The aim is to find, among 12 crystals that contain gallium, one with a band gap of 2.69 eV, within 0.10 eV. Candidates are calculated one by one with LDA in SIESTA. The crystal structures had been relaxed beforehand with r2SCAN.

The mean atomic mass of each candidate is already known and is listed below.

| candidate | mean atomic mass (u) |
|---|---|
| Ga2SbP (Pm) | 73.0 |
| GaPt6As (P4/mmm) | 164.4 |
| Y2Ga8Cu (P4/mmm) | 72.6 |
| ScAl3Ga4N8 (Pm) | 32.3 |
| Sc3GaIn4N8 (P3m1) | 48.5 |
| ZnAlGaO4 (I-4) | 32.3 |
| GaInAs2 (P4/mmm) | 83.6 |
| GaPt6Bi (P4/mmm) | 181.1 |
| YSc2GaN4 (Cm) | 38.1 |
| Y2AlGaO6 (R3) | 37.1 |
| Ga3InN4 (Cm) | 47.5 |
| Ga2SeS (Pmn2_1) | 62.6 |

Earlier results for crystals that contain gallium show that those with a higher mean atomic mass mostly have a smaller band gap. This guides the choice. The search starts with Y2Ga8Cu, which gives 0.00 eV. The result falls short of the target. Next is a crystal with a lower mean atomic mass, ZnAlGaO4 (32.3 u), which gives 2.64 eV. It matches the target of 2.69 eV. Search complete after two runs.